The strain along [001] under uniaxial stress is sought at which the volume per atom of LuGa5Co (P4/mmm) comes to 16.248 Å³, to within 0.010 Å³. Runs use r2SCAN with the unnamed plane-wave code. The entries for this crystal cover -3, -2, -1 and 0 % and no other settings.

At 0 %, the starting point, the result is 16.332 Å³.

The value so far is too high. Since stretching a crystal usually gives it more volume, the next run uses -1 %, which gives 16.254 Å³.

This is within the tolerance of the target, and the search ends after two runs.